**Going through crystals that contain tellurium for one with the wanted volume per atom**

Which of these 13 crystals that contain tellurium has a volume per atom of 31.29 Å³, give or take 0.30 Å³? We work through them one by one with PBE+D4 runs in CP2K. The candidates with their known mean atomic mass:

```json
[
  {"candidate": "Bi2TeO2", "structure": "I4/mmm", "mean atomic mass (u)": 115.51},
  {"candidate": "TeSe", "structure": "P4/mmm", "mean atomic mass (u)": 103.29},
  {"candidate": "GaTe", "structure": "P-6m2", "mean atomic mass (u)": 98.66},
  {"candidate": "CdTe5", "structure": "Pmna", "mean atomic mass (u)": 125.07},
  {"candidate": "Sb2Te3", "structure": "C2/m", "mean atomic mass (u)": 125.26},
  {"candidate": "Cu2BiSbTe4", "structure": "P2_1/m", "mean atomic mass (u)": 121.03},
  {"candidate": "ZnCdTe2", "structure": "R3m", "mean atomic mass (u)": 108.25},
  {"candidate": "Sb4TeSeS2I4", "structure": "Pm", "mean atomic mass (u)": 105.44},
  {"candidate": "Bi2Te2Se", "structure": "R-3m", "mean atomic mass (u)": 150.43},
  {"candidate": "Bi2SbAsTe5Se", "structure": "Pm", "mean atomic mass (u)": 133.16},
  {"candidate": "Zn4Te3O", "structure": "P-43m", "mean atomic mass (u)": 82.54},
  {"candidate": "CdTe", "structure": "wurtzite", "mean atomic mass (u)": 120.00},
  {"candidate": "BiSb3Te3Se2S", "structure": "Cm", "mean atomic mass (u)": 114.71}
]
```

Earlier results for crystals that contain tellurium show that those with a higher mean atomic mass mostly have a larger volume per atom, which helps pick the next candidate.

We started with TeSe. Its volume per atom comes out at 26.90 Å³.

Below target. Next is Cu2BiSbTe4, with a higher mean atomic mass (121.03 u). Result: 29.28 Å³.

Linear estimate: a mean atomic mass of about 136.01 u. The nearest remaining candidate is Bi2SbAsTe5Se at 133.16 u, which gives 31.00 Å³.

That settles it: this is the crystal we were looking for.